### The biaxial strain in the (11-20) plane needed for a chosen volume per atom in CoNiPd (P3m1)

For CoNiPd (P3m1), which biaxial strain in the (11-20) plane brings the volume per atom to 12.45 Å³, within 0.02 Å³? We calculate it with PBE, using VASP. The settings we can actually compute are -3, -2, -1 and 0 %, and no others.

We start at 0 % and get 12.59 Å³. We are too high at the moment. We know that stretching a crystal usually gives it more volume. That points to -1 %, which gives 12.44 Å³. That is within the tolerance, so the search stops here.